We searched among 12 crystals that contain niobium for one with a Young's modulus of 158 GPa, within 10 GPa, calculating the Young's modulus of one candidate at a time with PET-OMAD-S in UPET.

Before the search, we gathered the mean nearest-neighbour distance of each candidate from earlier calculations:

| candidate | structure | mean nearest-neighbour distance (Å) |
|---|---|---|
| TaNbB2 | P4/mmm | 2.288 |
| TaNbN2 | Imm2 | 2.216 |
| TaNb | P2_1/m | 2.814 |
| Nb2As3P | Cm | 2.574 |
| NbVCN | P3m1 | 2.124 |
| NbAlIr2 | P4/mmm | 2.634 |
| NbMo | P2_1/m | 2.740 |
| TaNb3Bi2As2 | Cm | 2.654 |
| Nb3Al8 | C2/m | 2.699 |
| Nb2Ag | Fmmm | 2.770 |
| NbAl | Cmmm | 2.814 |
| TaNbC2 | R-3m | 2.217 |

Among crystals that contain niobium, earlier results showed that the Young's modulus was mostly lower where the mean nearest-neighbour distance was larger. The search followed this trend.

The first candidate was NbAlIr2, whose Young's modulus came out as 301 GPa. The last value exceeded the target, so TaNb, with its larger mean nearest-neighbour distance of 2.814 Å, was calculated next, giving 66 GPa. Drawing a straight line through the last two results, we estimated that the target lay at a mean nearest-neighbour distance of about 2.744 Å. The closest remaining candidate was NbMo (2.740 Å), which gave 163 GPa. This crystal fell within the tolerance, so the search was complete after three runs.